## A screen of crystals of space group P-6m2 for a chosen transverse speed of sound

Using PET-OMAD-S in UPET, the transverse speed of sound was computed candidate by candidate to find, among 10 crystals of space group P-6m2, one at 4.06 km/s within 0.10 km/s. The mean nearest-neighbour distance of each candidate, known from earlier calculations, is listed below.

```
candidate	mean nearest-neighbour distance (Å)
BaAgAs	2.902
WMo2C3	2.183
Zr2HfTiN4	2.211
Al3InAg4	2.796
HfTiN2	2.166
Li5Hg	2.943
KIn6Ag4	2.896
Pd2TeSe	2.700
TiNbIr6	2.707
Pt6RhIr	2.706
```

Candidates were chosen according to earlier findings for crystals of space group P-6m2, in which a larger mean nearest-neighbour distance mostly accompanied a lower transverse speed of sound. First, 1.68 km/s was obtained for Al3InAg4. To raise the result, we selected WMo2C3, whose mean nearest-neighbour distance of 2.183 Å was smaller, and obtained 4.50 km/s. The last two results, joined by a straight line, pointed to a mean nearest-neighbour distance of about 2.279 Å. Among those left, Zr2HfTiN4 was closest at 2.211 Å, and it gave 4.05 km/s. The search among crystals ended here, as this candidate matched the target within the tolerance.